## Finding the pressure that gives In2Se3 (P6_1) a target effective hole mass

At what pressure does In2Se3 (P6_1) reach an effective hole mass of 0.53 mₑ, to within 0.01 mₑ? Calculations with LDA in Quantum ESPRESSO can settle this. The settings available are 0, 0.5, 1, 1.5 and 2 GPa. No other values can be run.

A first calculation at 1.5 GPa comes out at 0.41 mₑ. Too low, but a single run doesn't show the trend. A second run at 2 GPa gives 0.39 mₑ. Wrong direction. Trying the other side, at 0.5 GPa, gives 0.48 mₑ. Fitting a straight line to the last two runs suggests -0.33 GPa. The closest setting on offer is 0 GPa, and the result is 0.53 mₑ. That is within the tolerance, so the search stops here.